## Which biaxial strain in the (11-20) plane gives LaCu2 (P6/mmm) the volume per atom we want

What biaxial strain in the (11-20) plane puts the volume per atom of LaCu2 (P6/mmm) at 20.457 Å³? Within 0.010 Å³ is good enough. We try settings one by one with PET-OMat-S in UPET 0.3.1. We can't pick any setting we like. We can run at -1.5, -1, -0.5 and 0 %, and only there.

Start with 0 %. It comes out at 20.713 Å³. Right now we are too high. Here is the physics: stretching a crystal usually gives it more volume. That points to -1 %. The result is 20.542 Å³. Put a straight line through those two points. The target sits at roughly -1.50 %. We run -1.5 %, the nearest setting, and get 20.459 Å³. That is inside the tolerance. We end the search after three runs.